The aim is to find, among 10 crystals of two elements, a crystal whose band gap is 3.6 eV within 0.1 eV. Each candidate is calculated in turn with revPBE in the unnamed plane-wave code. Each candidate comes with a known mean atomic mass:

```
candidate,mean atomic mass (u)
Li2Se (antifluorite),30.95
CoSi2 (fluorite),38.37
MnSe (rock salt),66.95
Rb2S (antifluorite),67.67
SiS2 (Ibam),30.74
CdF2 (fluorite),50.14
AlN (zinc blende),20.49
SiO2 (P4_12_12),20.03
ZrC (NiAs type),51.62
ZnF2 (rutile),34.46
```

The choice rests on earlier results for crystals of two elements, in which a higher mean atomic mass mostly comes with a smaller band gap.

First up is Rb2S, with a result of 2.1 eV. The result is too low. Next is CdF2, whose mean atomic mass is lower at 50.14 u, and it gives 2.9 eV. A linear estimate puts the target near a mean atomic mass of 34.80 u, so ZnF2, the nearest remaining at 34.46 u, comes next. The result is 3.6 eV. It is therefore the crystal that was sought, and no further candidates need checking.